Here we search for one setting. What biaxial strain in the (0001) plane brings the in-plane stress of Cd2TeSe (P3m1) to 1.269 GPa? We accept any result within 0.100 GPa. The runs use LAMMPS with bond-order. The answer must come from the settings we can actually run. Those are -1.6, -0.8, +0.8 and +1.6 %, and only those.

First try: +0.8 %. This gives 0.686 GPa.

So far the value is too low. Since more stretching needs more tensile stress, the search moves to +1.6 %. That run gives 1.311 GPa.

That is within the tolerance, so the search ends.